The question for HfC (rock salt) is this: at which pressure does its maximum zone-centre phonon frequency without LO shift come to 421.59 cm⁻¹, within 3.00 cm⁻¹? Calculations with r2SCAN in the unnamed plane-wave code will tell us. In answering this, we are restricted to the settings at which a run can be made, namely 0, 4, 8 and 16 GPa.

The first run, at 8 GPa, gives 448.22 cm⁻¹. Since the result is too high and one point does not reveal the direction, we try 16 GPa next and obtain 473.45 cm⁻¹.

Fitting a straight line to the last two points, we expect the target at about -0.4 GPa, so the next run is at 0 GPa, the nearest available setting. It yields 420.09 cm⁻¹. This meets the target of 421.59 cm⁻¹ within the tolerance, which brings the search to an end.